Setting the strain along [010] under uniaxial stress to reach a wanted volume per atom for B2PN (Cm)

Let us find the strain along [010] under uniaxial stress at which B2PN (Cm) reaches a volume per atom of 9.547 Å³, to within 0.010 Å³. We try settings one at a time, calculating each with VASP at the r2SCAN+D3(BJ) level. The available settings are limited to -1.5, -0.75, 0, +0.75 and +1.5 %.

As a starting point we take 0 %, which gives 9.595 Å³. The current value is too high, and stretching a crystal usually gives it more volume. Both together point to -0.75 % as the next setting. Running it gives 9.544 Å³. This meets the target of 9.547 Å³ within the tolerance, which took two runs in all.